**The biaxial strain in the (001) plane required for a prescribed density in Fe14CoNi (Cmmm)**

I ask at which biaxial strain in the (001) plane the density of Fe14CoNi (Cmmm) reaches 7.94 g/cm³, within 0.01 g/cm³, and answer this with MACE-MPA-0 calculations in MACE 0.3.16. Calculations were feasible at -1.5, -1, -0.5 and 0 % and at no other setting.

I start at -1 % and obtain 8.00 g/cm³.

At this point my result was too high. It is known that stretching a crystal usually lowers its density, so the next setting I chose was 0 %, and it yielded 7.89 g/cm³.

Drawing a straight line through the two most recent results, I place the target at about -0.45 %. The calculation at -0.5 %, the closest setting available, yields 7.94 g/cm³.

This is close enough to 7.94 g/cm³ to meet the tolerance, and I stopped there.